# Picking out one of the crystals that contain lead with a given band gap

Here there are 11 crystals that contain lead, and the goal is the one whose band gap comes to 2.45 eV, within 0.10 eV. Each candidate is calculated separately with LDA, using FLEUR. The starting point is a set of structures relaxed with PBEsol, a different method from the one behind these results. For every candidate the mean atomic mass is already known, and here it is:

| candidate | structure | mean atomic mass (u) |
|---|---|---|
| PbTiO3 | Amm2 | 60.6 |
| Al2Ni7Pb2 | P-6m2 | 79.9 |
| TiSnPb2O6 | I4mm | 67.7 |
| LiPb | CsCl type | 107.1 |
| HfV2PbO6 | Fm-3m | 58.4 |
| PbTe | Cmcm | 167.4 |
| RbPbI2Br | P4/mmm | 125.3 |
| Cs2Pb2BrCl5 | Cmmm | 93.7 |
| GePb2S3 | P-3m1 | 97.2 |
| TiSiPb2O6 | Fm-3m | 58.6 |
| Zr3PbO4F6 | Fm-3m | 47.1 |

So, going by earlier results for crystals that contain lead, a higher mean atomic mass mostly means a smaller band gap, and that is how the candidate is chosen. Beginning with PbTe, we get a band gap of 0.00 eV. Since that is too low, Cs2Pb2BrCl5, with a lower mean atomic mass of 93.7 u, is next. Result: 1.83 eV. Following a straight line through the last two results lands at a mean atomic mass near 68.7 u. TiSnPb2O6, at 67.7 u, is the nearest remaining match, and it gives 2.45 eV. With that result, close to 2.45 eV, this crystal is the one the search was looking for.